For SiC (wurtzite), at which biaxial strain in the (0001) plane does the volume per atom come to 10.623 Å³ within 0.030 Å³? This is settled by EDIP calculations in LAMMPS 22 Jul 2025. Worth bearing in mind that runs are limited to -1.5, 0, +1.5 and +3 %.

First run at 0 %: 10.377 Å³.

+1.5 % was chosen next because stretching a crystal usually gives it more volume and the last value was too low. It comes out at 10.606 Å³.

Inside the tolerance, so no further runs are needed. Two runs in all.